The question: which of 13 crystals that contain lanthanum has a shear modulus of 21 GPa, within 1 GPa? The shear modulus is calculated with PET-OMat-S+D3(BJ) in UPET, one candidate at a time.

For each candidate, earlier calculations provide the volume per atom. These values are collected below.

```json
[
  {"candidate": "La2Se2S (P-6m2)", "volume per atom (Å³)": 33.914},
  {"candidate": "Cs3La3Si2Br4 (Cc)", "volume per atom (Å³)": 39.825},
  {"candidate": "LaFe2BiO6 (R3)", "volume per atom (Å³)": 12.404},
  {"candidate": "La2O3 (P-3m1)", "volume per atom (Å³)": 16.197},
  {"candidate": "NaLaMg4P4 (P2/m)", "volume per atom (Å³)": 21.500},
  {"candidate": "KLaBrN (R3m)", "volume per atom (Å³)": 24.915},
  {"candidate": "LaYCl6 (P-6)", "volume per atom (Å³)": 24.633},
  {"candidate": "LaClO (P4/nmm)", "volume per atom (Å³)": 19.232},
  {"candidate": "LaAgSe2 (P2_12_12_1)", "volume per atom (Å³)": 26.608},
  {"candidate": "NaLaMg4As4 (P2/m)", "volume per atom (Å³)": 23.308},
  {"candidate": "LaScB2S6 (R-3)", "volume per atom (Å³)": 21.500},
  {"candidate": "La2Se3 (R-3m)", "volume per atom (Å³)": 31.782},
  {"candidate": "Cs3La3Si2Cl4 (Cc)", "volume per atom (Å³)": 37.200}
]
```

Earlier results for crystals that contain lanthanum show a trend. Those with a larger volume per atom mostly have a lower shear modulus. We use this to guide the choice.

We calculate LaFe2BiO6 first. Its shear modulus is 68 GPa. We are above the target. We pick a crystal with a larger volume per atom. That is La2Se2S, with 33.914 Å³, and it gives 11 GPa. Drawing a straight line through the last two results gives about 30.140 Å³ for the volume per atom. Of those left, La2Se3 (31.782 Å³) is nearest: 13 GPa. Linear estimate from the last two results: volume per atom about 23.254 Å³. Closest remaining candidate NaLaMg4As4 (23.308 Å³) gives 34 GPa. The linear estimate from the last two results is a volume per atom of about 28.554 Å³. Among the remaining candidates, LaAgSe2 is nearest, with 26.608 Å³. The result is 19 GPa. Linear estimate from the last two results: volume per atom about 26.168 Å³. Closest remaining candidate KLaBrN (24.915 Å³) gives 21 GPa. This crystal is the one sought. The search took six runs.